Selecting from crystals of space group I4/m by their formation energies

Among 12 crystals of space group I4/m, the task is to identify a crystal whose formation energy equals -2.097 eV/atom within 0.100 eV/atom. Each candidate in turn is calculated with LDA in GPAW. For each candidate, the volume per atom is already known from earlier calculations. These values are listed below.

```
candidate	volume per atom (Å³)
Sr4CaO5	15.72
Sr2TiSnO6	12.11
Ca2ZnWO6	11.19
TiAlBi2O6	11.08
Sr2HfTiO6	12.30
Mg4Sc	21.69
Sr2TaGaO6	11.93
Sr2ZnWO6	11.91
ScAg4	16.52
HfTiPb2O6	12.53
TiSnPb2O6	12.33
Li2LuCl5	21.39
```

The choice was guided by a trend seen in earlier results for crystals of space group I4/m, namely that a larger volume per atom mostly comes with a higher formation energy.

The search begins with Sr2HfTiO6, for which the calculation gives -3.620 eV/atom. With the result too low, Sr4CaO5 is chosen next for its larger volume per atom of 15.72 Å³. It gives -3.098 eV/atom. This is too low, so a crystal with a larger volume per atom is tried next: Li2LuCl5, whose volume per atom is 21.39 Å³. It gives -2.151 eV/atom. This crystal therefore meets the target of -2.097 eV/atom, and no further candidates need to be examined.